One at a time, 14 crystals that contain hafnium are calculated with MACE-MPA-0 in MACE 0.3.16 until one has a maximum zone-centre phonon frequency without LO shift of 124 cm⁻¹, within 20 cm⁻¹. From earlier calculations, the candidates have the following values of mean nearest-neighbour distance.

```
candidate	structure	mean nearest-neighbour distance (Å)
HfTa2	cubic Laves	2.9256
ZrHfIrP	Pm	2.5963
HfV2CN2	P3m1	2.1137
Hf2SiGeO8	Cmm2	1.8787
Hf3P2S3	P-62m	2.5504
SrCaHf2O6	I-42m	2.1763
KScHf2O6	Amm2	2.0991
Hf2TiNbO8	P2	2.0220
Mg2HfTiO6	P4mm	1.9302
ZrHf2VO8	C2/m	2.1336
HfTi2TaO8	Imm2	1.9914
HfTiTaO6	Imm2	2.1288
Hf6AlSiC4	P-6m2	2.3731
LuHfNO2	Pmma	2.0699
```

Earlier results suggest a rule for crystals that contain hafnium. Those with a larger mean nearest-neighbour distance mostly show a lower maximum zone-centre phonon frequency without LO shift, and the next candidate is picked accordingly.

The first candidate is KScHf2O6, with a maximum zone-centre phonon frequency without LO shift of 782 cm⁻¹. That is too high, so next comes a crystal with a larger mean nearest-neighbour distance: HfTa2, at 2.9256 Å. It gives 129 cm⁻¹. This is the crystal in question, and the search ends.